**A hunt through crystals that contain arsenic for a given band gap**

Among 16 crystals that contain arsenic, we search for one with a band gap of 2.366 eV, within 0.090 eV, calculating each candidate in turn with HSEsol in the unnamed code. The structures come from an earlier relaxation with PBE.

The search can draw on the mean atomic mass, known for all candidates and listed below.

```
candidate	mean atomic mass (u)
Ga3SbAs2 (P3m1)	80.1
Ga3InSb2As2 (P3m1)	89.7
Al6As5P (P31m)	47.3
InAs (zinc blende)	94.9
V2MnCoAs2 (R3m)	60.9
Mn3SnAs (R-3m)	71.7
GaIn3As4 (R3m)	89.2
Cu4Sn4AsP3 (P-43m)	74.7
GaSb3As4 (R3m)	91.8
Zn2Ge2As3P (C2)	66.5
ZnGeAsP (I2_12_12_1)	61.0
AlAs (wurtzite)	51.0
Al4GaAs4P (R3m)	50.8
Al3GaInAs5 (R3m)	64.0
Ga5As2P3 (R3m)	59.1
In5As2P3 (R3m)	81.7
```

Earlier results for crystals that contain arsenic show that those with a higher mean atomic mass mostly have a smaller band gap. This trend guides the choice of candidates. For Al3GaInAs5, the first candidate, the calculation returns 1.035 eV. That is too low, so we pick a crystal with a lower mean atomic mass: Al4GaAs4P, with 50.8 u. It gives 1.877 eV. The result falls short. The next candidate, Al6As5P, has a lower mean atomic mass of 47.3 u and yields 2.368 eV. That matches the target of 2.366 eV, and the search ends after three runs.